To identify a crystal with an ionisation energy of 7.644 eV (tolerance 0.100 eV) among 11 films with (100) faces, candidates were calculated sequentially with LDA in VASP 6.6.1. The calculations were performed on structures previously relaxed with r2SCAN.

Values of band gap for each candidate, from earlier calculations, are listed below.

| candidate | crystal structure | film | band gap (eV) |
|---|---|---|---|
| ZnSn2O3(100) | C2/m | 8.9 Å | 1.90 |
| ScTaO4(100) | I-4m2 | 3.9 Å | 4.07 |
| MgSb2O6(100) | P4_2/mnm | 9.5 Å | 1.75 |
| Sc2GeTe4(100) | I-4m2 | 5.8 Å | 0.74 |
| NbVBi2O8(100) | I-4m2 | 11.1 Å | 2.52 |
| Cd3SeS2(100) | Imm2 | 8.4 Å | 1.43 |
| ZrTiO4(100) | Pmma | 9.7 Å | 2.13 |
| Zn4TeSe2S(100) | I-42m | 14.2 Å | 0.68 |
| In2CuAsSe2(100) | I-4m2 | 4.2 Å | 0.47 |
| Sr2ZrTiO6(100) | I4/m | 11.2 Å | 2.92 |
| ZrS2(100) | Pca2_1 | 6.4 Å | 1.15 |

For films with (100) faces, earlier results indicate that a larger band gap mostly goes with a higher ionisation energy. The next candidate is chosen on this basis.

The first candidate is Cd3SeS2(100). Its ionisation energy comes out as 6.109 eV. Since the value is below the target, NbVBi2O8(100) is chosen next for its larger band gap of 2.52 eV. It yields 7.593 eV. This crystal is the one sought, and the search ends.